# Searching crystals of space group Cm that contain oxygen for a target mean nearest-neighbour distance

Which of these 11 crystals of space group Cm that contain oxygen has a mean nearest-neighbour distance of 2.0023 Å, within 0.0300 Å? I calculated the mean nearest-neighbour distance with PBEsol in VASP, one candidate at a time. The table below lists the mean atomic mass of each candidate, which was already known.

```
candidate,mean atomic mass (u)
Nb2B2SO7,29.3
Mn2WSiO7,39.4
Na3CuH4O4,16.7
Ba3TiAl2O8,45.8
Mg2GeTe2O2,58.3
Lu2ScNbO7,54.5
Zn4Se3O,64.3
Na3AuH4O4,27.8
TaVSb2O10,45.4
Na3AgH4O4,20.4
LaYSc2O6,41.4
```

The choice follows a trend seen earlier among crystals of space group Cm that contain oxygen, where a higher mean atomic mass mostly goes with a larger mean nearest-neighbour distance.

I started with TaVSb2O10, which gives 1.8676 Å. To bring the value up I chose Lu2ScNbO7, with a higher mean atomic mass (54.5 u). It gives 1.9565 Å. The linear estimate from the last two points gives a mean atomic mass of about 59.2 u. Of the remaining crystals, Mg2GeTe2O2 comes closest at 58.3 u, with 2.0979 Å. After three runs, the search ends without a match. Going by the results so far and the rule I used to pick candidates, the crystal I am after should have a mean atomic mass between 54.5 u and 58.3 u, but none of the untried candidates falls in that range. The closest I got was Lu2ScNbO7, at 1.9565 Å.